Target: a lattice parameter c of 20.0390 Å for GeC (R-3m), within 0.1000 Å. Setting varied: pressure. Method: LDA in CP2K. Values are available at 0, 1.5, 3, 4.5 and 6 GPa. Other settings have no entries.

The search begins at 0 GPa, with a result of 21.0268 Å. Because pressure usually shortens the lattice parameters, a value that is too high calls for a move to 3 GPa. The run with 3 GPa gives 19.3729 Å. The last two runs give a linear estimate of about 1.8 GPa. The next run is at 1.5 GPa, the nearest available setting. It gives 20.0595 Å. The target is met within the tolerance. The search ends after three runs.